The question was which of these 12 crystals of space group Pa-3 has a shear modulus of 60 GPa, give or take 4 GPa. I ran the candidates one by one with PBEsol in VASP.

The table lists the mean nearest-neighbour distance of every candidate. These values come from earlier calculations.

```
candidate  mean nearest-neighbour distance (Å)
OsTe2                                   2.6450
FeS2                                    2.1915
PtTe2                                   2.7130
NiTe2                                   2.5992
IrO2                                    1.9956
PbO2                                    2.1961
PtAs2                                   2.4512
OsS2                                    2.2807
FeSe2                                   2.3585
PtSb2                                   2.6764
AlAs                                    2.4278
FeTe2                                   2.5484
```

Earlier results help here. For crystals of space group Pa-3, those with a larger mean nearest-neighbour distance mostly show a lower shear modulus. So the mean nearest-neighbour distance guides the search. The first run was for FeTe2. It gave a shear modulus of 90 GPa. The value was too high, so the next candidate needed a larger mean nearest-neighbour distance. PtTe2 has 2.7130 Å. Its result was 30 GPa. A linear estimate from the last two results points to a mean nearest-neighbour distance near 2.6307 Å. The closest remaining candidate is OsTe2 (2.6450 Å). The result was 96 GPa. A straight line through the last two results puts the target at a mean nearest-neighbour distance of about 2.6821 Å. Of those left, PtSb2 comes nearest, at 2.6764 Å. It gave 62 GPa. This one fits, so I stopped here.